# Search over pressure for a given mean nearest-neighbour distance of YSc2InO6 (R32)

This part of the data set records a search for the pressure that brings the mean nearest-neighbour distance of YSc2InO6 (R32) to 2.0913 Å, to within 0.0020 Å, using calculations with PET-OMat-S in UPET. Because runs are possible only at 0, 4, 8 and 16 GPa, any setting outside this list lies beyond what the data set can address.

The first run, at 4 GPa, gives 2.0796 Å.

The value so far was too low, and since pressure usually brings the atoms closer together, the search moved to 0 GPa, which gave 2.0926 Å.

As this lies within the tolerance of the target, the search ended at this point.